Among 10 crystals of space group R-3m that contain arsenic, we want one whose band gap comes to 2.84 eV, within 0.10 eV. The calculations use r2SCAN in VASP, one candidate at a time. Before these calculations, the crystal structures had been relaxed with a different method, PBEsol.

We already have the mean atomic mass for all candidates, as listed here:

```
candidate	mean atomic mass (u)
Ba3As2O8	53
Ga4As3	72
B6As	20
AuAsO2	76
NaSn2As2	82
Tl4AsF	152
Li6SbAs	30
K4CdAs2	60
GdYAs2	99
Cs4MgAs2Cl12	60
```

For crystals of space group R-3m that contain arsenic, a higher mean atomic mass mostly goes with a smaller band gap, as earlier results show. That helps us decide which candidate to try.

We begin with K4CdAs2, and the result is 1.02 eV.

To bring the value up, we go to a crystal with a lower mean atomic mass: B6As, at 20 u. This gives 2.91 eV.

This crystal matches the target of 2.84 eV, so we are done after two runs.